The workflow varies the share of Cl replaced by H for LiCl (rock salt). It stops when the calculated Debye temperature is within 20 K of 411 K. All runs use PBE in Quantum ESPRESSO 7.5. Runs are possible only at the following settings: 0, 25, 75 and 100 %.

At 75 %, the first run gives 708 K. The first value exceeds the target. To find the direction, a second run is made at 0 %. Its result is 403 K. The target of 411 K is reached within the tolerance. The search stops after two runs.